The task is to pick out, from 9 crystals of space group Pm, one with an effective electron mass of 0.428 mₑ within 0.010 mₑ. The candidates are calculated singly with PBE+D3 in CP2K. All geometries come from an earlier relaxation with PBEsol. For each candidate, the band gap is known from calculations done before. The values are:

```
candidate,band gap (eV)
Al4Ga3InAs2P6,1.26
Cs3KPb2O6,1.65
Mg3Zn5Cd2Te10,1.25
Si3Ge3N8,3.48
Mg2Zn2Te3Se,0.84
Mg3Zn5Se4S4,1.88
SiGe2SnO8,1.61
CsK3Pb2O6,1.50
Mg2Zn2CdTe5,1.33
```

For crystals of space group Pm, past results suggest that a larger effective electron mass usually comes with a larger band gap. We pick candidates with that in mind.

1. Starting with Mg3Zn5Cd2Te10, we get an effective electron mass of 0.105 mₑ.
2. To bring the value up to the target, we chose a crystal with a larger band gap, namely Si3Ge3N8 at 3.48 eV. The result is 0.428 mₑ.

That matches the target of 0.428 mₑ, so this crystal is our answer and the search is done.